### Finding a crystal with a target density among crystals that contain zirconium

The task is to find, among 13 crystals that contain zirconium, a crystal with a density of 5.48 g/cm³ within 0.07 g/cm³. We calculate one candidate after another with CHGNet 0.3.0, using the chgnet package.

Each candidate comes with a known mean atomic mass, listed in the table below.

| candidate | structure | mean atomic mass (u) |
|---|---|---|
| ZrHfTi2O8 | P-1 | 41.1 |
| ZrTaNbN3 | C2/c | 67.9 |
| Zr2N | rutile | 65.5 |
| ZrHfSiO6 | P3m1 | 43.8 |
| ZrTiN2 | P4/mmm | 41.8 |
| ZrTiO4 | Pc | 33.8 |
| ZrO2 | P4_2/nmc | 41.1 |
| Zr3HfO8 | R-3m | 48.3 |
| Sr2ZrSnO6 | Amm2 | 48.1 |
| Zr3TiO8 | I-42m | 37.5 |
| ZrO2 | P2_1/c | 41.1 |
| Zr11VO24 | Pmm2 | 40.0 |
| ZrHfTi2Se8 | Pmm2 | 83.1 |

The choice follows a trend from earlier results. In crystals that contain zirconium, the density is mostly higher when the mean atomic mass is higher.

We begin the search with ZrO2 (P2_1/c). Its density comes out as 5.57 g/cm³. Because the result is too high, we move to a lower mean atomic mass and choose Zr11VO24 (40.0 u). Its result is 5.70 g/cm³. Instead of approaching the target, the result for Zr11VO24 moves away from it. So the mean atomic mass is only part of the picture, and we carry on. Since the last value is too high, the next candidate is Zr3TiO8, with a lower mean atomic mass of 37.5 u. We obtain 5.43 g/cm³. That is close enough to 5.48 g/cm³, and the search ends with this crystal.